The question addressed here is the share of Pb replaced by Sn needed for the density of CsPbCl3 (cubic perovskite) to reach 3.72 g/cm³ within 0.03 g/cm³. It is answered by PBEsol calculations run in VASP 6.6.1. Calculations are available only at 0, 25, 50, 75 and 100 %.

The initial run is made at 25 % and gives 4.03 g/cm³. Since the result is too high and its dependence on the setting is not yet known, a second run follows at 75 %. It yields 3.72 g/cm³. This result, 3.72 g/cm³ at 75 %, meets the target of 3.72 g/cm³, so the search ends after two runs.